## Selection of a crystal by effective hole mass from crystals that contain silicon

Among 11 crystals that contain silicon, one with an effective hole mass of 0.603 mₑ, within 0.060 mₑ, was sought. Candidates were calculated one after another with r2SCAN in GPAW.

The table below records the minimum direct gap of each candidate, taken from earlier calculations.

| candidate | minimum direct gap (eV) |
|---|---|
| SiGe (C2/c) | 0.9 |
| SiSn3O8 (P2/m) | 2.3 |
| Hf2SiGeO8 (I-4m2) | 5.7 |
| TiSi3C4 (P-4m2) | 1.7 |
| Ag3SiP7 (P2_1/m) | 0.7 |
| Si2Ge3Sn (Cc) | 0.8 |
| ZrHfSi2O8 (Immm) | 2.2 |
| SiGe5N8 (F-43m) | 2.5 |
| HfSiO4 (P-3m1) | 4.4 |
| Ca3SiO (Imma) | 0.4 |
| Si11Sn (C2) | 0.8 |

Among crystals that contain silicon, a larger minimum direct gap had mostly gone with a larger effective hole mass in earlier results. The search used this as a guide, within crystals that contain silicon only. Candidate 1, Si2Ge3Sn, gave an effective hole mass of 0.117 mₑ. Too low. A larger minimum direct gap was sought, and ZrHfSi2O8, at 2.2 eV, gave 1.697 mₑ. A straight line through the last two results put the target at a minimum direct gap of about 1.2 eV. Of the remaining candidates, SiGe came nearest (0.9 eV) and gave 0.157 mₑ. Linear estimate of the minimum direct gap at the target: about 1.3 eV. Nearest remaining candidate: TiSi3C4 (1.7 eV). Result: 0.641 mₑ. The match was found here, after four runs.